### Adjusting the lattice parameter a of CdF2 (fluorite) by varying the pressure

For CdF2 (fluorite), the pressure is to be found at which the lattice parameter a comes to 5.3234 Å ± 0.0080 Å. Each setting is calculated with PET-OMAD-S in UPET. We can perform runs at 0, 4, 8 and 12 GPa, but at no other settings.

At 0 GPa, the starting point, the calculation gives 5.3903 Å. So far the result is too high. It is known that pressure usually shortens the lattice parameters. The search therefore continues with 8 GPa, and the calculation returns 5.2775 Å. A straight line through the last two runs reaches the target at about 4.7 GPa. The nearest available setting is 4 GPa, which gives 5.3280 Å. The deviation from the target is now within the tolerance. The search therefore ends after three runs.